Mean nearest-neighbour distance of Si2GeSn3N8 (Pm) as a function of biaxial strain in the (010) plane

Problem: find the biaxial strain in the (010) plane at which the mean nearest-neighbour distance of Si2GeSn3N8 (Pm) reaches 1.852 Å within 0.001 Å. The mean nearest-neighbour distance is calculated with PBEsol in VASP 6.6.1. The set of permitted settings is restricted to -1.5, -0.75, 0, +0.75 and +1.5 %.

At 0 % the calculation yields 1.841 Å. The setting +0.75 % is chosen next, since the value so far is too low and stretching a crystal usually moves its atoms apart. The calculation at +0.75 % gives 1.846 Å. Assuming a straight line through the last two results, the target lies near +1.65 %. The run is made at the closest available setting, +1.5 %, and gives 1.852 Å. With this result the target of 1.852 Å is reached within the tolerance, and the search stops.